The task is to find the pressure at which CuO (rock salt) has a change in volume per atom of -6.358 %, within 0.200 %. Calculations with r2SCAN in VASP provide the answer. You can run the calculation only at 4, 8, 12 and 16 GPa.

You start at 8 GPa and obtain -3.544 %. That is too high, and one run does not show which way to go, so the second run uses 16 GPa. It gives -6.478 %. With this result the search is complete.